Find which of 12 crystals that contain calcium has a volume per atom within 0.200 Å³ of 27.235 Å³. Each candidate is calculated in turn, using SevenNet-0 in SevenNet.

The candidates are listed below with their mean atomic mass, which is known beforehand.

```json
[
  {"candidate": "CaMnO2 (P4/mmm)", "mean atomic mass (u)": 32},
  {"candidate": "Ca3CdCu2O6 (P2/m)", "mean atomic mass (u)": 38},
  {"candidate": "SrCaPt3O8 (R3m)", "mean atomic mass (u)": 65},
  {"candidate": "CaTi2PbO6 (Pmm2)", "mean atomic mass (u)": 44},
  {"candidate": "CaCuSi (P-62m)", "mean atomic mass (u)": 44},
  {"candidate": "Ca2ZrHfO6 (Fm-3m)", "mean atomic mass (u)": 45},
  {"candidate": "CaSn3 (Cu3Au type)", "mean atomic mass (u)": 99},
  {"candidate": "Ca2TiNbO6 (Pmm2)", "mean atomic mass (u)": 32},
  {"candidate": "Ca2NbFeO6 (P4/mmm)", "mean atomic mass (u)": 32},
  {"candidate": "SrCaCd2O4 (P4/mmm)", "mean atomic mass (u)": 52},
  {"candidate": "CaCdF4 (R-3m)", "mean atomic mass (u)": 38},
  {"candidate": "Ca2NbBiO6 (Pmm2)", "mean atomic mass (u)": 48}
]
```

Earlier results for crystals that contain calcium show that those with a higher mean atomic mass mostly have a larger volume per atom. This guides the choice.

Starting with SrCaCd2O4, the calculated volume per atom is 15.492 Å³. The value is too low. Moving to a higher mean atomic mass, CaSn3 (99 u) gives 27.370 Å³. This crystal therefore meets the requirement, which ends the search.